## Search across crystals that contain tungsten for a given band gap

Among 12 crystals that contain tungsten, we look for one whose band gap lies within 0.04 eV of 0.75 eV. The calculations use VASP at the PBE+rVV10L level, one candidate at a time. Values of volume per atom from earlier calculations are available for all candidates:

| candidate | structure | volume per atom (Å³) |
|---|---|---|
| WC | WC type | 10.458 |
| WS2 | R3m | 18.333 |
| WMoS4 | P-6m2 | 18.304 |
| Hf2NbWGe8 | Pmmm | 16.921 |
| WMoSe4 | P-6m2 | 20.840 |
| Ta2W3 | R-3m | 16.756 |
| NbV2WGe8 | Pmmm | 15.416 |
| WSeS | P-3m1 | 19.575 |
| WMoTe4 | P-6m2 | 25.496 |
| WMoTe2S2 | P3m1 | 21.344 |
| WTeSe | P-3m1 | 23.196 |
| ReWS4 | P-6m2 | 18.093 |

The search draws on a trend seen in earlier results for crystals that contain tungsten, where a larger volume per atom mostly comes with a larger band gap.

The search starts with ReWS4. Its band gap comes out at 0.00 eV.

Too low. The next choice is WTeSe, whose volume per atom of 23.196 Å³ is larger, and it yields 0.68 eV.

The last two results, joined by a straight line, indicate a volume per atom of around 23.721 Å³. The closest candidate still available is WMoTe4 (25.496 Å³). Its result is 0.74 eV.

As this falls within the tolerance, the search ends with this crystal after three runs.